**Which of the crystals that contain platinum has the desired bulk modulus?**

The question is which of 11 crystals that contain platinum has a bulk modulus of 122 GPa, within 4 GPa. The bulk modulus was calculated for one candidate at a time, with PBEsol in the unnamed code. For each candidate, the volume per atom from earlier calculations is as follows.

| candidate | structure | volume per atom (Å³) |
|---|---|---|
| Pd5PtSi3 | Amm2 | 14.0 |
| Ti2Al2Cu2PtRh | P-4m2 | 13.9 |
| PtRhMo6 | Pm-3 | 15.1 |
| AlGa7Pt4 | P-43m | 17.2 |
| PtSi2 | Pnnm | 15.8 |
| ScPtSb | half-Heusler | 21.0 |
| Cs2PtClF5 | I4mm | 21.9 |
| FeNi6Pt | P4/mmm | 11.2 |
| Cu2AgPt | P4mm | 13.6 |
| NbAlPtRu | P4mm | 14.7 |
| ThPt | Cmcm | 23.9 |

The choice of the next candidate is guided by earlier results for crystals that contain platinum, in which a larger volume per atom mostly coincided with a lower bulk modulus. The calculation for NbAlPtRu, the first candidate, gives 227 GPa. Since the result is above the target, I chose a crystal with a larger volume per atom, namely ScPtSb (21.0 Å³), which gave 125 GPa. This crystal is accordingly the one that was being looked for, and no further candidates need to be examined.